### Finding the strain along [110] under uniaxial stress that gives Ba2IClF2 (P4mm) the transverse strain we want

The question here is simple: which strain along [110] under uniaxial stress gives Ba2IClF2 (P4mm) a transverse strain of -0.162 %, to within 0.040 %? We answer it step by step with PBEsol calculations in the unnamed plane-wave code. Runs are possible at -1, -0.5, +0.5 and +1 %, and at no other settings in between or beyond these.

Our first calculation is at +1 %. The result is -0.350 %.

So far the value is too low. Since a crystal that is stretched in one direction usually shrinks across it, the next setting to try is -0.5 %, which gives 0.171 %.

The last two runs define a straight line, which crosses the target near +0.46 %. The closest setting on offer is +0.5 %. It gives -0.172 %.

The result is close enough to the target value of -0.162 %, so no further runs are needed.